Out of 9 crystals of space group Pc that contain phosphorus we seek one whose shear modulus is 29.15 GPa to within 3.00 GPa, computing the shear modulus for one candidate at a time with PET-MAD-S 1.6 in UPET 0.3.1. For each candidate, the table lists the formation energy obtained in earlier calculations.

```
candidate       formation energy (eV/atom)
TaNbP2                             -1.0622
TaNbAsP                            -0.8721
ZnPdP4                             -0.2582
Al3Ga3Sb2As2P2                     -0.4304
AlGaPN                             -0.5632
In4As3P                            -0.3763
Ta2PN2Cl                           -0.9181
CdPdP4                             -0.2011
HgPdP4                             -0.0856
```

A guide for the search comes from earlier results for crystals of space group Pc that contain phosphorus. Within this group, a higher formation energy mostly goes with a lower shear modulus. The first run is for AlGaPN and gives 64.16 GPa. The value is too high, so the search turns to a higher formation energy: HgPdP4, at -0.0856 eV/atom, gives 27.80 GPa. This value satisfies the tolerance, and the search among the crystals stops with this one.